**Finding the strain along [100] under uniaxial stress that gives AlGa2In3As6 (P-4m2) the wanted mean nearest-neighbour distance**

We look for the strain along [100] under uniaxial stress at which AlGa2In3As6 (P-4m2) has a mean nearest-neighbour distance of 2.520 Å, within 0.001 Å, and run PBEsol calculations in VASP to find it. We can run the calculations only at 0, +1.2, +2.4 and +3.6 %.

Starting at 0 %, we obtain 2.512 Å. The current value is too low. Physics tells us that stretching a crystal usually moves its atoms apart. On that basis we pick +1.2 % next and get 2.516 Å. From the last two runs, a linear estimate gives about +2.4 %. The nearest setting we can use is +2.4 %, and it gives 2.520 Å. That is within the tolerance, so no further runs are needed.